## Finding the biaxial strain in the (001) plane at which Cu3Ag2Se4 (P-43m) reaches a target mean nearest-neighbour distance

Calculations with PBEsol in VASP were used to determine the biaxial strain in the (001) plane at which Cu3Ag2Se4 (P-43m) attains a mean nearest-neighbour distance of 2.4824 Å, within 0.0006 Å. Within this study, runs can be made at -1.6, -0.8, 0, +0.8 and +1.6 % and at no other setting.

The first run, at +0.8 %, gives 2.4857 Å.

At this stage the result was too high. It is known that stretching a crystal usually moves its atoms apart, so 0 % was chosen next, giving 2.4824 Å. Since this result is within the tolerance, no further runs were needed. In total, the search took two runs.